### Matching a set band gap for Al4CO4 (Cmc2_1) by varying the share of Al replaced by Ga

At which share of Al replaced by Ga does the band gap of Al4CO4 (Cmc2_1) come to 2.83 eV, within 0.05 eV? Calculations with PBEsol, run in SIESTA, are used to find out. Results can only be obtained for 0, 37.5, 50, 87.5 and 100 %.

The initial calculation, at 50 %, returns 3.24 eV. This is too high, and a single run does not show which way to move, so a second run is made at 37.5 %. It gives 3.43 eV. A straight line through the last two runs reaches the target at about 77 %. The nearest available setting is 87.5 %, which gives 2.84 eV. This lies within the tolerance, so the search ends here.